# The effective hole mass as a criterion for choosing among crystals that contain nitrogen

This section searches 10 crystals that contain nitrogen for an effective hole mass of 0.46 mₑ, with a tolerance of 0.02 mₑ. The calculations use PBEsol in FLEUR and proceed candidate by candidate. Previous calculations supply the minimum direct gap for all candidates. They are listed below.

```
candidate  structure  minimum direct gap (eV)
Al2InP2N       I-4m2                      0.3
YGaN2           R-3m                      1.9
Sc3InN4         C2/m                      1.4
Y2InN3        I4/mmm                      0.7
Sc2InB2N5       R-3m                      1.1
Sc2AlGaN4     P4/mmm                      0.7
YScAl2N4        P2/m                      0.6
Ga3AlN4        P-43m                      2.3
GaAlN2           R3m                      2.7
ScGaN2           R3m                      2.3
```

Earlier work on crystals that contain nitrogen shows a common tendency. Those with the larger minimum direct gap mostly also have the larger effective hole mass. The next candidate is chosen with this in mind.

A first calculation for GaAlN2 gives an effective hole mass of 0.50 mₑ. The result exceeds the target. We therefore turn to Ga3AlN4, whose minimum direct gap of 2.3 eV is smaller. Its value is 0.46 mₑ. This value is close enough to the target of 0.46 mₑ. The search among the crystals ends here.